This entry seeks the strain along [0001] under uniaxial stress at which ZnTe (P6_3mc) has a band gap of 1.235 eV. A deviation of 0.005 eV is accepted. The runs use PBEsol in GPAW. Runs are available only at the following settings: -1, -0.5, 0, +0.5 and +1 %.

Run one is at +0.5 %. It gives 1.266 eV. This is too high. One run does not show which way to go. A second run at 0 % gives 1.297 eV. A straight line through the two latest points reaches the target at roughly +1.00 %. The setting +1 % comes closest. The run there gives 1.234 eV. This value counts as a match for the target of 1.235 eV. The search ends here.